The question is which of 13 films that contain silicon reaches an ionisation energy of 5.05 eV, to within 0.09 eV. Each candidate is calculated separately with PBE, using GPAW.

The following table gives the mean nearest-neighbour distance of the candidates, taken from earlier calculations.

\begin{tabular}{lrrr}
\hline
candidate & crystal structure & film & mean nearest-neighbour distance (Å) \\
\hline
Si2Ge2SnC(010) & Cm & 7.4 Å & 2.10 \\
Si2N2O(010) & Cmc2\_1 & 8.3 Å & 1.66 \\
Si3SnC4(11-20) & P3m1 & 6.4 Å & 1.86 \\
Si6GeC(010) & Cm & 3.7 Å & 2.07 \\
Si3GeC2(100) & C2 & 15.2 Å & 1.98 \\
MgSiO3(11-20) & R3c & 7.3 Å & 1.74 \\
SiGe2C(11-20) & P3m1 & 7.2 Å & 2.07 \\
SiSnC2(11-20) & R3m & 10.0 Å & 1.93 \\
ZnSiN2(11-20) & P3m1 & 7.7 Å & 1.78 \\
HfSiC2(11-20) & P3m1 & 8.3 Å & 1.96 \\
HfSiO4(110) & F-43m & 8.8 Å & 1.69 \\
SiS2(110) & I-42d & 10.0 Å & 2.10 \\
SiGeO4(100) & Cmmm & 6.1 Å & 1.76 \\
\hline
\end{tabular}

To decide which candidate to try, we use what is known about films that contain silicon. Earlier results show that those with a larger mean nearest-neighbour distance mostly have a lower ionisation energy.

1. Starting with HfSiC2(11-20), we obtain 3.62 eV.
2. This is too low, so the next candidate should have a smaller mean nearest-neighbour distance. We take SiGeO4(100), whose mean nearest-neighbour distance is 1.76 Å. It gives 8.16 eV.
3. From the last two results, a straight line points to a mean nearest-neighbour distance near 1.90 Å. SiSnC2(11-20) is nearest among those left, with 1.93 Å, and gives 4.98 eV.

This result is within the tolerance, so this is the crystal being sought.